A crystal with a set effective hole mass among crystals that contain strontium

Which of 8 crystals that contain strontium has an effective hole mass of 5.336 mₑ, within 0.050 mₑ? The effective hole mass is calculated for one candidate at a time, with rVV10 in the unnamed code.

Table of band gaps, one per candidate, from earlier calculations:

| candidate | structure | band gap (eV) |
|---|---|---|
| SrPb3O4 | I4mm | 1.6 |
| Sr3PbO4 | I4mm | 2.2 |
| SrSnO2 | Cmc2_1 | 1.0 |
| SrPbO2 | Pmc2_1 | 1.1 |
| Sr2GeSnF8 | P4mm | 3.7 |
| Sr3PbO4 | Amm2 | 1.7 |
| SrSnO2 | P4mm | 1.3 |
| SrSnBr4 | P4/nmm | 2.3 |

For crystals that contain strontium, earlier results link band gap and effective hole mass. A larger band gap mostly means a larger effective hole mass. The next candidate is chosen on that basis. The first candidate is SrSnO2 (P4mm). Its effective hole mass comes out as 0.699 mₑ. The value is too low, so the search moves to a larger band gap. Sr2GeSnF8 has 3.7 eV, and its result is 5.335 mₑ. This is the crystal the search was for. The search ends.